**Finding the strain along [110] under uniaxial stress that gives GaAs (zinc blende) a target phonon-limited hole mobility at 300 K**

Question: at which strain along [110] under uniaxial stress does the phonon-limited hole mobility at 300 K of GaAs (zinc blende) come to 460.45 cm²/(V s), within 20.00 cm²/(V s)? I answer it with PBEsol calculations in Quantum ESPRESSO. Mobilities combine HSE06 bands (VASP) with GGA electron–phonon couplings (Quantum ESPRESSO). Runs are possible at -1.5, -1, -0.5 and 0 % only.

At 0 % the result is 402.11 cm²/(V s).

I started at one end of the available settings and the value was too low. Every remaining setting lies on one side. With -1 % the value is 583.54 cm²/(V s).

The last two points, joined by a straight line, put the target near -0.32 %. Closest available: -0.5 %. It gives 457.81 cm²/(V s).

This is close enough to 460.45 cm²/(V s). The search ends after three runs.